A target density among crystals of space group C2/m

We searched 13 crystals of space group C2/m for a density of 10.844 g/cm³ (tolerance 0.300 g/cm³), calculating one candidate after another with PET-OMat-S in UPET.

The mean atomic mass is already known for each candidate:

| candidate | mean atomic mass (u) |
|---|---|
| Al2GaTe3 | 84.41 |
| GaInSbAs | 95.31 |
| Li4NiPdAs4 | 49.26 |
| Y9Sc2InN12 | 48.87 |
| Mg3ZnS4 | 33.32 |
| MnFeB8 | 19.73 |
| Ru3OsAs8 | 91.07 |
| Hf6C5 | 102.82 |
| Zr4CoIr7 | 147.45 |
| Ga2Ni3Sn2 | 78.99 |
| ZrNbN2 | 53.04 |
| V3Cr2N5 | 32.69 |
| Pb5SeS4 | 124.32 |

Going by earlier results for crystals of space group C2/m, candidates with a higher mean atomic mass should mostly have a higher density, so the choice is made on that basis.

Starting with Hf6C5, we obtain 12.452 g/cm³. Too high. A lower mean atomic mass should help, so Al2GaTe3 (84.41 u) comes next, giving 5.456 g/cm³. From the last two runs, a linear estimate points to a mean atomic mass of about 98.59 u. GaInSbAs, with 95.31 u, is closest among the rest and yields 6.664 g/cm³. The search ends without a match. Judging by the results so far and the rule that guided the search, the crystal sought should have a mean atomic mass between 95.31 u and 102.82 u, but none of the untried candidates falls within that range. The closest result was that of Hf6C5, at 12.452 g/cm³.